This section describes a search for the thickness of a film with (0001) faces at which the calculated electron affinity of Al2O3 (R-3c) equals 1.541 eV within 0.020 eV. All runs used HSE06@PBE as implemented in GPAW. Prior to these calculations, the geometries were optimised with PBEsol. Runs are available at 4.3, 6.5, 8.7 and 10.8 Å and at no other settings.

Starting at 4.3 Å, we obtain 1.836 eV. Since the first run was made at an extreme setting and the value obtained was too high, the remaining settings all lie on one side. Of these, 8.7 Å is the next, and it gives 1.416 eV. Since the target is bracketed by the runs at 4.3 Å and 8.7 Å, the next calculation was made at 6.5 Å, within this interval, and yields 1.545 eV. As this falls within the tolerance, the search stops, having taken three runs in total.